## Pressure needed for a given density in SiGeO4 (P6_3)

Which pressure gives SiGeO4 (P6_3) a density of 3.124 g/cm³, to within 0.020 g/cm³? PBEsol runs in SIESTA settle this. Only the settings 0, 3, 6, 9 and 12 GPa are available for runs.

First run: 3 GPa, giving 2.987 g/cm³. So far the value is too low, and pressure raises the density. Hence the next run uses 9 GPa. Result: 3.220 g/cm³. By a straight line through the last two points, the target lies at about 6.5 GPa. 6 GPa is nearest and gives 3.115 g/cm³. This lies within the tolerance of the target, so no further run is needed. Total: three runs.